Target maximum zone-centre phonon frequency without LO shift within crystals that contain tantalum

Among 11 crystals that contain tantalum, one with a maximum zone-centre phonon frequency without LO shift of 332 cm⁻¹, within 30 cm⁻¹, is sought. Each candidate gets its own PET-OMat-S calculation in UPET. Known volume per atom of the candidates, taken from earlier calculations:

| candidate | volume per atom (Å³) |
|---|---|
| TaNb2CN2 (C2) | 11.24 |
| Ta3Al3Ru2 (Pmm2) | 15.84 |
| Ta2W (CdI2 type) | 17.47 |
| TaAl2SbO8 (Cm) | 12.13 |
| TiTaMo (P3m1) | 16.88 |
| ZrTaCu2 (P4mm) | 16.20 |
| TaSi6C7 (R3m) | 11.02 |
| Ta2FeBiO8 (Cm) | 13.05 |
| TaVH (Cm) | 11.41 |
| TaMnC (I-4m2) | 12.36 |
| TaRhW2 (P4/mmm) | 16.26 |

Among crystals that contain tantalum, a larger volume per atom has mostly gone with a lower maximum zone-centre phonon frequency without LO shift in earlier results, so that guides which candidate to try. The first candidate is TaVH. Its maximum zone-centre phonon frequency without LO shift comes out as 1506 cm⁻¹. The value lies above the target. A larger volume per atom is called for, and Ta2W, at 17.47 Å³, gives 154 cm⁻¹. A straight line through the last two results puts the target at a volume per atom of about 16.67 Å³. Of those left, TiTaMo comes nearest (16.88 Å³) and gives 206 cm⁻¹. Linear estimate from the last two results: a volume per atom of about 15.45 Å³. Next is Ta3Al3Ru2 (15.84 Å³), the closest left, with 332 cm⁻¹. This is the crystal sought, and the search ends.